We searched 11 crystals that contain niobium for an elastic constant C11 of 149 GPa (within 10 GPa). The elastic constant C11 of each candidate was computed in turn with PET-MAD-S 1.6 in UPET. Each candidate's volume per atom is already available from earlier calculations, and we list these values here.

```
candidate             volume per atom (Å³)
NbAu3 (P4/mmm)                       17.79
Nb4VC2N3 (P-6m2)                     10.74
NbCu2Ir (P4/mmm)                     14.08
TiNb2AlC2 (P6_3/mmc)                 13.03
NbB2 (P6/mmm)                         9.32
NbPb2 (P6_222)                       23.19
Nb2PbO6 (P-31m)                      14.55
Ba2NbSbSe6 (P-3m1)                   29.71
Nb4CN3 (P-3m1)                       10.86
TiNb4C2N3 (R-3m)                     10.83
HfTi2NbN4 (P4mm)                     10.49
```

For crystals that contain niobium, earlier results indicate that the elastic constant C11 is mostly lower where the volume per atom is larger. We rely on this when choosing candidates.

1. The first candidate is Nb4CN3, with an elastic constant C11 of 517 GPa.
2. Since the value is too high, the next candidate should have a larger volume per atom. We chose Ba2NbSbSe6, with 29.71 Å³, and found 60 GPa.
3. The result falls short of the target, which points to a smaller volume per atom. We therefore take NbPb2 (23.19 Å³) and obtain 149 GPa.

That result lies within the tolerance, which makes this crystal the one sought. The search took three runs in total.